I looked for the biaxial strain in the (0001) plane at which Co3NiSi8 (R-3m) has a density of 4.94 g/cm³, allowing 0.01 g/cm³ either way, and used MACE-MPA-0 in MACE 0.3.16 for every run. Runs can be done at -3, -2, -1 and 0 % and at no other setting.

The first run, at 0 %, gave 4.88 g/cm³.

At this point the result was too low. It is known that stretching a crystal usually lowers its density, and that told me which side to search on. The next setting was −1 %, with a result of 4.94 g/cm³. Since this lies within the tolerance, no further runs were needed. The search took two runs in total.